Using SevenNet-l3i5 in SevenNet 0.13.0, we calculate the longitudinal speed of sound of 10 crystals of four elements one by one until a value of 6.449 km/s, within 0.100 km/s, is found.

For each candidate, the mean atomic mass is available in advance, as listed below.

```
candidate    structure  mean atomic mass (u)
ZrHfGe2O6       P4/mmm                 51.10
Mg2MnZnO4         P4mm                 29.12
MgZnAl4Se8       F-43m                 59.24
VAl6GaO12           R3                 23.73
Sr2ScTaO6         Amm2                 49.71
Ca6SiGeO2       P4/mmm                 37.32
ZnCdNiSn          P3m1                 88.80
TiAl2W3C2         P3m1                 84.67
Hf2NiPt5Si8         Pm                100.98
Al3BAs2P2         Pmm2                 37.94
```

For crystals of four elements, earlier results indicate that the longitudinal speed of sound is mostly lower where the mean atomic mass is higher. This trend guides the search. As the first candidate, ZnCdNiSn has a longitudinal speed of sound of 3.252 km/s. The value is too low. We therefore turn to Al3BAs2P2, whose mean atomic mass is lower at 37.94 u, and obtain 6.372 km/s. With a result matching 6.449 km/s, this crystal is the one sought, identified after two runs.